**Search among films that contain indium for a target ionisation energy**

Which of 15 films that contain indium has an ionisation energy of 5.63 eV within 0.05 eV? Candidates are calculated one after the other with r2SCAN in VASP 6.6.1. Values of band gap for each candidate, from earlier calculations, are listed below.

| candidate | crystal structure | film | band gap (eV) |
|---|---|---|---|
| In2AgAsSe2(100) | I-4m2 | 4.3 Å | 0.6 |
| AlGaIn2P4(010) | Cm | 10.0 Å | 1.4 |
| InBP2(11-20) | P3m1 | 7.2 Å | 0.9 |
| GaIn4P5(11-20) | R3m | 6.1 Å | 0.9 |
| GaIn2AsP2(010) | Imm2 | 12.3 Å | 1.3 |
| ZnIn4P4S(11-20) | R3m | 4.1 Å | 2.0 |
| GaIn3Sb2As2(010) | Cm | 4.4 Å | 1.5 |
| InAgS2(110) | I-42d | 4.2 Å | 2.4 |
| ScInO3(11-20) | R3m | 5.1 Å | 2.4 |
| In4AsP3(010) | Cm | 8.4 Å | 1.7 |
| In2AsP(001) | P2_13 | 11.1 Å | 0.8 |
| GaIn2SbAs2(100) | Imm2 | 6.5 Å | 0.6 |
| In2SbAs(110) | I-42d | 11.2 Å | 0.9 |
| AlIn2As3(100) | I-4m2 | 6.3 Å | 0.6 |
| In3BiS6(010) | P2_1/m | 5.8 Å | 0.9 |

For films that contain indium, earlier results indicate that a larger band gap mostly goes with a higher ionisation energy. The next candidate is chosen on this basis.

1. For In2SbAs(110), the first candidate, the calculated ionisation energy is 4.91 eV.
2. Too low. Moving to a larger band gap, the next run is ZnIn4P4S(11-20) (band gap 2.0 eV), with a result of 5.63 eV.

This is the required crystal. The search is complete after two runs.